The task: among 14 crystals that contain tellurium, find a crystal with a maximum zone-centre phonon frequency without LO shift of 223.9 cm⁻¹, within 10.0 cm⁻¹. SevenNet 0.13.0 with SevenNet-l3i5 calculates one candidate after another.

We know the bulk modulus of each candidate from earlier calculations, and the table shows these values.

```
candidate        structure  bulk modulus (GPa)
AlAgTe2               R-3m                49.2
Cu2HgSiTeSeS2           Cm                55.0
Eu2TeS              P4/mmm                36.7
ZnTe           zinc blende                45.4
Pd3Bi2Te2             R-3m                74.5
In3AgP2Te2           P-4m2                43.1
CdGe2Te3             P-3m1                45.9
GeTeO4                Cmmm               178.9
Hg4Te2SeS           P4/mmm                49.6
Zr2TeN                Pmm2               125.6
Ag3Bi2SbTe6          P-3m1                47.5
Zn6Te4SeS               P3                48.5
Zn5Hg2TeS6             R3m                57.8
MnNiTe2               R-3m                97.3
```

The choice follows a trend from earlier results for crystals that contain tellurium: those with a higher bulk modulus mostly have a higher maximum zone-centre phonon frequency without LO shift.

We begin with Zr2TeN and obtain 335.2 cm⁻¹.

A lower bulk modulus should bring the value down, so we try Pd3Bi2Te2 (74.5 GPa) and find 218.6 cm⁻¹.

With this result, the search has found the crystal it needs.